# Crystals that contain lanthanum screened by mean nearest-neighbour distance

Which of 12 crystals that contain lanthanum has a mean nearest-neighbour distance of 2.009 Å, within 0.030 Å? The mean nearest-neighbour distance is calculated with PBEsol in Quantum ESPRESSO, one candidate at a time.

The mean atomic mass is already known for every candidate:

\begin{tabular}{lrr}
\hline
candidate & structure & mean atomic mass (u) \\
\hline
Ba2LaTaO6 & Fm-3m & 69.05 \\
La3YO6 & P3m1 & 60.16 \\
LaSc3As4 & Pm-3m & 71.68 \\
LaTiO3 & Pnma & 46.95 \\
LaY3Al4O12 & Im-3m & 35.28 \\
LaRu2P2 & I4/mmm & 80.60 \\
LaGa & Cmcm & 104.32 \\
La2GePbO6 & P4/mmm & 65.36 \\
LiLaGeP2 & Pmmm & 56.09 \\
LaScHf2O7 & C2 & 59.35 \\
LaCrAsO & P4/nmm & 70.46 \\
LaTiAlGeO6 & F-43m & 38.24 \\
\hline
\end{tabular}

Among crystals that contain lanthanum, a higher mean atomic mass mostly goes with a larger mean nearest-neighbour distance, according to earlier results. The search uses this as a guide.

The first calculation, for LaSc3As4, gives 2.816 Å.

The value lies above the target, so the next candidate needs a lower mean atomic mass. LaY3Al4O12, with 35.28 u, gives 2.003 Å.

That settles it: this is the crystal that was looked for.